For BaSrZrSnO6 (F-43m), we look for the biaxial strain in the (001) plane that brings the mean nearest-neighbour distance to 2.216 Å, allowing a tolerance of 0.002 Å. Each run is a calculation with PET-MAD-S 1.6 in UPET 0.3.1. The calculations are limited to a fixed set of settings, namely -2, -1, 0, +1 and +2 %, and no values in between are available.

The first calculation is done at +2 %. It gives 2.245 Å. The value so far is too high. Since stretching a crystal usually moves its atoms apart, the next setting should lie on the side this indicates, and so we take 0 %, which gives 2.233 Å.

A linear estimate from the last two runs puts the target at roughly -2.8 %. The nearest setting is -2 %, which gives 2.200 Å. The straight line through the two most recent results crosses the target close to -1.0 %. So we run at -1 %, the nearest setting, and get 2.216 Å. That lies within the tolerance of the target, so the search ends here.